This entry documents a search for the share of Sn replaced by Ge at which MgAu2Sn2Pb (R3m) attains a lattice parameter a of 4.59 Å (tolerance 0.01 Å), using PET-MAD-S 1.6 in UPET. Calculations are available only at the following settings: 0, 7.14, 12.5 and 25 %.

A first calculation at 0 % gives 4.65 Å.

A value that is too high at the outermost setting leaves only one direction open. This was the outcome of the first run, and the search continued with 12.5 %, which gave 4.61 Å.

The change was in the correct direction but too small, so the search continues to 25 %, which gives 4.59 Å.

As the result falls within the tolerance, the search is complete.